The task is to find, among 11 crystals that contain zinc, a crystal with a volume per atom of 20.85 Å³ to within 0.70 Å³. Each candidate is calculated in turn with PBE+D3 in VASP.

Each candidate's mean atomic mass, already known, appears in the table below.

\begin{tabular}{lrr}
\hline
candidate & structure & mean atomic mass (u) \\
\hline
ZnBe3SeS3 & R3m & 33.4 \\
LaZn & CsCl type & 102.1 \\
ZnCdO2 & P3m1 & 52.4 \\
MgZn2O3 & P6\_3mc & 33.8 \\
Zn2PCl & P3m1 & 49.3 \\
Mg3ZnS4 & Cmmm & 33.3 \\
Zn3CdTe4 & Amm2 & 102.4 \\
MgZn2O3 & P3m1 & 33.8 \\
ZnSe & zinc blende & 72.2 \\
Zn2SeS & R3m & 60.4 \\
ZnHgTeSe & Pmm2 & 118.1 \\
\hline
\end{tabular}

Since earlier results for crystals that contain zinc show a higher mean atomic mass mostly accompanying a larger volume per atom, the search among them relied on this tendency. The first candidate is ZnHgTeSe, whose volume per atom comes out as 28.69 Å³. The value exceeds the target, so the next candidate has a lower mean atomic mass. This is ZnSe, with 72.2 u, and it gives 22.68 Å³. The straight line through the last two points reaches the target at a mean atomic mass near 58.2 u, and Zn2SeS, whose mean atomic mass of 60.4 u is closest among those left, yields 21.08 Å³. Its value matches the target of 20.85 Å³ within the tolerance, so this crystal is the one the search was looking for.